## Looking for a crystal with a chosen elastic constant C11 among crystals of space group R-3

I tried to identify which of 12 crystals of space group R-3 has an elastic constant C11 matching 336.7 GPa within 10.0 GPa. For this I ran PBE calculations in the unnamed plane-wave code, one candidate at a time. From earlier calculations, I already knew the mean nearest-neighbour distance of each candidate. These values are listed here:

```
candidate,mean nearest-neighbour distance (Å)
Al2O3,1.8653
PdPtF6,2.0109
GaInS3,2.4720
MgSnO3,2.0630
MnPtF6,1.9992
Lu2O3,2.1925
ZnPtF6,1.9778
GaInO3,2.0100
Al3GaO6,1.8787
GaInSe3,2.6191
Sc3GaO6,2.0488
La2FeBiO6,2.1557
```

My choice was guided by a trend in earlier results for crystals of space group R-3: those with a larger mean nearest-neighbour distance mostly have a lower elastic constant C11.

The first candidate I calculated was ZnPtF6, and its elastic constant C11 came out as 54.6 GPa. Since the result was below the target, I moved to a smaller mean nearest-neighbour distance and tried Al2O3 (1.8653 Å), which gave 438.5 GPa. The straight line through the two most recent results meets the target at a mean nearest-neighbour distance of about 1.8951 Å. The nearest candidate still left was Al3GaO6 (1.8787 Å), which gave 405.4 GPa. In the end, the search gave no crystal in the range I needed. My results and the search rule placed the wanted mean nearest-neighbour distance between 1.8787 Å and 1.9778 Å, and none of the candidates still open to me has a value there. The nearest result I obtained belongs to Al3GaO6, with 405.4 GPa.